### A search among films with (101) faces for a prescribed electron affinity

For 8 films with (101) faces, the electron affinity is computed candidate by candidate with HSE06@PBE in GPAW 26.7.0 until one reaches 2.87 eV within 0.08 eV. The calculations used structures relaxed at the PBE level. Previously calculated band gaps for all candidates are as follows.

```
candidate        crystal structure    film  band gap (eV)
KInTe2(101)                 I4/mcm   8.5 Å          2.055
Bi2SeO2(101)                I4/mmm   7.5 Å          2.494
In2CdSe4(101)                I-42m   5.3 Å          2.149
Cs2SnI4Br2(101)             I4/mmm   6.8 Å          1.597
ZnIn2Se4(101)                I-42m  10.5 Å          1.814
HfO2(101)                 P4_2/nmc  11.9 Å          5.991
Bi2SO2(101)                 I4/mmm  11.1 Å          2.523
SnO2(101)                   rutile  10.8 Å          1.991
```

Candidates are ordered using a trend found earlier for films with (101) faces, in which a larger band gap mostly goes with a smaller electron affinity.

The search starts with In2CdSe4(101): 4.33 eV. The next candidate, Bi2SeO2(101), has a larger band gap of 2.494 eV, chosen because the last result was too high. Its result is 2.86 eV. The crystal therefore matches the target of 2.87 eV within tolerance, after two runs.